Using PBEsol in the unnamed code, I looked for the biaxial strain in the (001) plane that brings the Fermi velocity of NiB (Cmcm) to 4.330 ×10⁵ m/s, to within 0.010 ×10⁵ m/s. I should say that runs are possible at 0, +1, +2 and +3 % and at nothing in between.

The first setting tried was 0 %, and it gave 4.543 ×10⁵ m/s. The first run was at one end of the available settings, and its result came out too high. That leaves only the settings on one side, so the next run used +2 %, which gives 4.402 ×10⁵ m/s. Drawing a straight line through the last two results puts the target at roughly +3.0 %. The closest setting I could use was +3 %, and it gave 4.335 ×10⁵ m/s. This result is close enough to 4.330 ×10⁵ m/s, so no further runs are needed. The search took three runs in total.